## The share of In replaced by Al required for a set lattice parameter c in In2O3 (R-3c)

The task is to determine the share of In replaced by Al that brings the lattice parameter c of In2O3 (R-3c) to 13.07 Å, allowing a deviation of 0.08 Å. Each run is a SevenNet-l3i5 calculation in SevenNet 0.13.0. Consider only 0, 25, 50, 75 and 100 %, since runs at any other setting are not possible here.

The first run, at 0 %, gives 14.79 Å. At the outermost setting the value is too high. The remaining candidates all lie on one side, and the next is 25 %. This run gives 14.26 Å.

A linear estimate based on the last two runs gives about 81 %. At 75 %, the nearest available setting, the result is 13.46 Å. A straight line through the last two runs reaches the target at about 99 %. The nearest available setting is 100 %, which gives 13.12 Å. The tolerance is satisfied, and the search is complete.